Among 10 films that contain niobium, I looked for one with a density of states near the Fermi level of 0.509 states/eV per atom, within 0.030 states/eV per atom, calculating the density of states near the Fermi level with r2SCAN in the unnamed plane-wave code for one candidate at a time.

From earlier calculations, the mean nearest-neighbour distance of every candidate is already known. The values are as follows.

\begin{tabular}{lrrr}
\hline
candidate & crystal structure & film & mean nearest-neighbour distance (Å) \\
\hline
Ti3Nb3S2O10(010) & – & 10 Å, S at the surface & 1.9839 \\
TiTaNb2Ru4(010) & – & 12 Å, Ti at the surface & 2.6232 \\
Nb2Cu3O8(010) & P-1 & 9.6 Å & 1.8585 \\
NbMoN2(11-20) & P-6m2 & 7.2 Å & 2.1069 \\
Ti5Nb(010) & Cm & 8.5 Å & 2.7345 \\
Nb2W(001) & I4/mmm & 9.7 Å & 2.7447 \\
Nb8In(110) & I4/mmm & 20.8 Å & 2.8115 \\
NbWMo2(010) & Cmm2 & 9.1 Å & 2.6942 \\
TiNbSi4(010) & Amm2 & 5.3 Å & 2.4767 \\
TaNb3S8(100) & Cmmm & 8.5 Å & 2.3622 \\
\hline
\end{tabular}

Among films that contain niobium, a larger mean nearest-neighbour distance has mostly gone together with a higher density of states near the Fermi level in earlier results, and this guided the search.

1. The first candidate was TaNb3S8(100), for which the density of states near the Fermi level came out as 0.716 states/eV per atom.
2. This value is too high. A smaller mean nearest-neighbour distance was called for, so I chose NbMoN2(11-20), at 2.1069 Å, which gave 0.495 states/eV per atom.

This crystal is therefore the one sought, found after two runs.